Here, 8 crystals of space group P3m1 are candidates. One of them should have a band gap of 0.869 eV, within 0.040 eV. The candidates are calculated one by one with LDA, using SIESTA. For the structures, an earlier relaxation with PBE was used. The mean atomic mass of each candidate is available beforehand. It is shown here.

| candidate | mean atomic mass (u) |
|---|---|
| MnZn5O6 | 40 |
| HfSi2C3 | 45 |
| TiSi2C3 | 23 |
| CaGaGeH | 46 |
| NiPtRu2 | 114 |
| ZrSi2C3 | 31 |
| Ti2TaCo8Mo | 70 |
| Ga2InSbAs2 | 88 |

For crystals of space group P3m1, earlier results indicate that a higher mean atomic mass mostly goes with a smaller band gap. The candidates are chosen with this in mind.

For ZrSi2C3, taken first, a band gap of 0.763 eV is found.

The value is too low. The next candidate, TiSi2C3, has a lower mean atomic mass (23 u). For it, 0.890 eV is obtained.

This is the crystal that was looked for, and the search ends.